The aim is to find, among 9 crystals that contain scandium, a crystal whose formation energy is -0.400 eV/atom within 0.030 eV/atom. Each candidate is calculated in turn with rVV10 in Quantum ESPRESSO. For each candidate, the volume per atom has been calculated before. These values are summarised in the table that follows.

\begin{tabular}{lr}
\hline
candidate & volume per atom (Å³) \\
\hline
Sc2Ge2Se2S3 (P3m1) & 22.50 \\
Sc2Ge2SeS4 (P3m1) & 21.87 \\
Sc2Ge2S5 (P-3m1) & 21.35 \\
ScAgS2 (I-42d) & 24.58 \\
ScSn2SbSe5 (P3m1) & 27.28 \\
ScInGe2Te5 (P3m1) & 30.30 \\
Sc3GeSbSe7 (P3m1) & 25.36 \\
Sc2Ge2Se5 (P-3m1) & 24.31 \\
ScGaGe2Te5 (P3m1) & 29.50 \\
\hline
\end{tabular}

Earlier results for crystals that contain scandium show that those with a larger volume per atom mostly have a higher formation energy. This guides the choice among the candidates.

1. Starting with ScAgS2, the result is -1.236 eV/atom.
2. Too low a result calls for a larger volume per atom. The candidate ScInGe2Te5, at 30.30 Å³, gives -0.413 eV/atom.

The crystal therefore meets the target. No further candidates were examined.